This search looks for the strain along [11-20] under uniaxial stress that brings the mean nearest-neighbour distance of Sc4AlN5 (R-3m) to 2.191 Å. A deviation of up to 0.001 Å is accepted. All runs use PET-OMat-S in UPET 0.3.1. The set of possible settings was limited to -1.5, -1, -0.5 and 0 %.

A first calculation at 0 % returns 2.208 Å. The result so far is too high. It is known that stretching a crystal usually moves its atoms apart. The next run therefore uses -0.5 %. It gives 2.203 Å.

The last two runs suggest, on a straight line, a setting of about -1.70 %. The closest available choice is -1.5 %, which gives 2.191 Å. This is close enough to the target value of 2.191 Å. The search therefore ends.